Adjusting biaxial strain in the (100) plane to reach a chosen band gap in CuAgHgI4 (P222)

Question: at which biaxial strain in the (100) plane does the band gap of CuAgHgI4 (P222) reach 2.868 eV, within 0.006 eV? Calculations with GFN1-xTB in tblite 0.8.0 are used to find out. Runs can be done only at 0, +0.8, +1.6 and +2.4 %.

Starting at +2.4 %, the calculation gives 2.823 eV. With the first run at the end of the range and the result too low, the search can only go one way. +0.8 % comes next and gives 2.908 eV. A straight line through the last two runs reaches the target at about +1.55 %. The nearest available setting is +1.6 %, which gives 2.868 eV. That is within the tolerance of the target, so the search stops here.